# Which strain along [100] under uniaxial stress gives CaMoS2Cl (I-4m2) the uniaxial stress we want?

For CaMoS2Cl (I-4m2), which strain along [100] under uniaxial stress gives a uniaxial stress of 0.967 GPa, within 0.200 GPa? I find out by running LDA calculations in VASP 6.6.1. Runs are available at -3, -1.5, +1.5 and +3 % and at no other setting.

I start at +3 % and get 1.922 GPa.

The value so far is too high. Since more stretching needs more tensile stress, I know which side to search on, and I try +1.5 % next. It gives 1.066 GPa. The result lies within the tolerance, so I am done after two runs.